This search aims to identify, among 13 crystals of three elements, one whose effective hole mass equals 1.39 mₑ within 0.09 mₑ. The effective hole mass of each candidate is computed individually with GLLB-SC in GPAW 26.7.0. Structural relaxation had been performed separately, with PBEsol, before the values reported here were computed.

The table below lists the minimum direct gap of each candidate, as obtained in earlier calculations.

\begin{tabular}{lr}
\hline
candidate & minimum direct gap (eV) \\
\hline
AgNO3 (R-3c) & 3.29 \\
Ba4As2O (I4/mmm) & 1.90 \\
TlBiI4 (Cmmm) & 1.89 \\
Mg5Cd3S8 (P-4) & 4.54 \\
Si7SnC8 (Pm) & 2.84 \\
NbAsO4 (Pna2\_1) & 4.88 \\
MgZn5Se6 (P3m1) & 2.54 \\
B6PN5 (R3) & 5.80 \\
CaMg3H8 (Immm) & 6.36 \\
Zn2HgTe3 (P3m1) & 0.75 \\
SiSnS4 (I-4) & 3.90 \\
PdPtI4 (Pc) & 1.20 \\
Ga2InP3 (I-4m2) & 2.18 \\
\hline
\end{tabular}

Earlier results for crystals of three elements show that those with a larger minimum direct gap mostly have a larger effective hole mass. This guides the choice of candidates. The first crystal taken up is AgNO3, and its effective hole mass is found to be 2.37 mₑ. Because the result lies above the target, the choice falls on a crystal with a smaller minimum direct gap, namely Zn2HgTe3 (0.75 eV). The calculated value is 0.14 mₑ. On a linear estimate from the last two results, the target corresponds to a minimum direct gap of about 2.17 eV. The nearest remaining candidate is Ga2InP3, with 2.18 eV. It gives 0.23 mₑ. To bring the result up, a candidate with a larger minimum direct gap is needed. The next calculation is for Si7SnC8, with a minimum direct gap of 2.84 eV, and gives 0.73 mₑ. The search is concluded without a match. On the basis of the results so far and the rule guiding the search, the desired crystal should have a minimum direct gap between 2.84 eV and 3.29 eV, yet none of the untried candidates falls within that interval. The closest result was that of Si7SnC8, at 0.73 mₑ.